Using CP2K with PBE+D3(BJ), runs for Cs2NaAlCl6 (Fm-3m) at different values of biaxial strain in the (001) plane are made until the volume per atom comes within 0.050 Å³ of 27.047 Å³. Of all possible settings, only -3, -2, -1 and 0 % can be used in a run.

Run 1, at -2 %, comes out at 26.678 Å³.

With the value too low and the fact that stretching a crystal usually gives it more volume, 0 % is the next setting to run. It yields 27.419 Å³.

Fitting a straight line to the last pair of runs points to about -1.0 %. At -1 %, the nearest setting on offer, the result is 27.042 Å³.

That is within tolerance, so the search stops here.